## Finding the pressure that gives Y2HfTiO7 (Cm) a chosen mean nearest-neighbour distance

We look for the pressure that gives Y2HfTiO7 (Cm) a mean nearest-neighbour distance of 1.9906 Å, within 0.0009 Å, using MACE-MPA-0 calculations in MACE. The available runs cover 0, 2.5, 5 and 10 GPa and nothing in between.

At 0 GPa, the first calculation yields 1.9975 Å. It is known that pressure usually brings the atoms closer together. With the current value too high, the search moves to 2.5 GPa and obtains 1.9959 Å. A straight line through the last two runs reaches the target at about 10.8 GPa. The nearest available setting is 10 GPa, which gives 1.9799 Å. A linear estimate from the last two results points to about 5.0 GPa. We run the nearest available setting, 5 GPa, and get 1.9903 Å. The value meets the target of 1.9906 Å within the tolerance. The search is complete after four runs.